**Solution sheet: thickness of a film with (100) faces and the electron affinity of SiGeN2O (P2_1)**

For SiGeN2O (P2_1), the electron affinity should be 3.679 eV, within 0.020 eV. Which thickness of a film with (100) faces gives this? HSEsol calculations in the unnamed code are used to find out. The crystal structures were relaxed beforehand with a different method, PBEsol. Runs are possible only at 4.8, 9.6, 14.4 and 19.2 Å.

First run: 19.2 Å. Result: 3.217 eV. The first run sat at an end of the range. Its value was too low. So only the settings on one side are left. We try 9.6 Å next and get 3.361 eV.

The value moved toward the target but did not reach it. A run further on, at 4.8 Å, gives 3.674 eV. The result is close enough to 3.679 eV. The search ends after three runs.